We sought the biaxial strain in the (0001) plane at which the density of WS2 (P6_3/mmc) reaches 7.42 g/cm³ within 0.02 g/cm³, using PBE+D3(BJ) calculations in GPAW. Calculations are available only at the following settings: 0, +1.2, +2.4 and +3.6 %.

At 0 %, the calculation gives 7.89 g/cm³. It is known that stretching a crystal usually lowers its density. As the value so far was too high, the search moved to +1.2 %, where the result was 7.73 g/cm³. The straight line through the last two points meets the target at roughly +3.5 %. We therefore ran +3.6 %, the nearest available setting, and obtained 7.43 g/cm³. This lies within the tolerance of the target value, and the search therefore stops here.

The following table gathers the runs described above, arranged in the order in which they were made.

```
strain (%)  density (g/cm³)
0                      7.89
1.2                    7.73
3.6                    7.43
```